Among 9 crystals of space group C2/m, we look for one with a shear modulus of 54.1 GPa, to within 3.0 GPa. Candidates are calculated one after another with MACE-MPA-0+D3(BJ) in MACE 0.3.16. The mean nearest-neighbour distance of every candidate is already known from earlier calculations. The table lists these values.

```
candidate     mean nearest-neighbour distance (Å)
HfSn2Se6                                    2.696
Zn2AlGa2InO8                                1.981
Y2Sc3N5                                     2.263
LiHf2BiO6                                   2.028
LiBiBr4                                     2.784
LiBiCl4                                     2.619
ZrSn3S8                                     2.571
Bi4PClO4                                    2.394
LiBiI4                                      3.004
```

For crystals of space group C2/m, earlier results link mean nearest-neighbour distance and shear modulus: where the mean nearest-neighbour distance is larger, the shear modulus is mostly lower. This trend guides the choice.

1. For the first candidate, LiBiBr4, the result is 7.1 GPa.
2. The result is too low. With a smaller mean nearest-neighbour distance of 2.394 Å, Bi4PClO4 is next and gives 23.6 GPa.
3. Below the target: the next choice is Y2Sc3N5, with a smaller mean nearest-neighbour distance of 2.263 Å, giving 148.7 GPa.

The search ends without a match. From the results so far and the rule that guided the search, the wanted crystal should have a mean nearest-neighbour distance between 2.263 Å and 2.394 Å. None of the untried candidates falls in that range. The closest result is that of Bi4PClO4, with 23.6 GPa.